# SiGeN2O (P2_1): thickness of a film with (100) faces required for a specified minimum direct gap

Calculations with PBEsol in VASP 6.6.1 are used to find the thickness of a film with (100) faces at which SiGeN2O (P2_1) has a minimum direct gap of 2.749 eV, within 0.020 eV. Only the settings 4.8, 9.6, 14.4 and 19.2 Å are supported for runs.

The initial run is made at 14.4 Å and gives 3.015 eV. Too high, but a single run cannot show which way to move. The second run, at 19.2 Å, yields 3.053 eV. The direction was wrong. A run at 9.6 Å, on the opposite side, gives 2.919 eV. Not far enough yet, so the search continues in the same direction to 4.8 Å, which gives 2.752 eV. With this result inside the tolerance, the workflow finishes after four runs.